Among 9 films with (11-20) faces, we search for an electron affinity of 4.045 eV, with a tolerance of 0.060 eV. The electron affinity is calculated for one candidate after another, with SCAN in VASP 6.6.1. The crystal structures were relaxed with r2SCAN before these calculations.

We already have the band gap for each candidate from earlier calculations. Here they are.

| candidate | crystal structure | film | band gap (eV) |
|---|---|---|---|
| Cd2TeSe(11-20) | P3m1 | 8.9 Å | 1.8 |
| NaBeAs(11-20) | P6_3/mmc | 5.7 Å | 1.6 |
| Al4GaAsP4(11-20) | R3m | 3.9 Å | 2.5 |
| MgZnO2(11-20) | P3m1 | 9.8 Å | 2.5 |
| AlGa2Sb2As(11-20) | P3m1 | 6.4 Å | 0.3 |
| Ga2SbAs(11-20) | P3m1 | 10.6 Å | 0.9 |
| InAlSb2(11-20) | P3m1 | 6.7 Å | 0.7 |
| Zn2TeS(11-20) | R3m | 6.1 Å | 2.2 |
| ScAlO3(11-20) | R3c | 10.1 Å | 4.4 |

I used a trend from earlier results for films with (11-20) faces. In these, a larger band gap mostly comes with a smaller electron affinity. First we calculate ScAlO3(11-20). It gives 2.548 eV. The result is below the target. The next candidate should have a smaller band gap. We choose Cd2TeSe(11-20), at 1.8 eV. It gives 4.006 eV. This is within the tolerance. So this crystal is the one, found after two runs.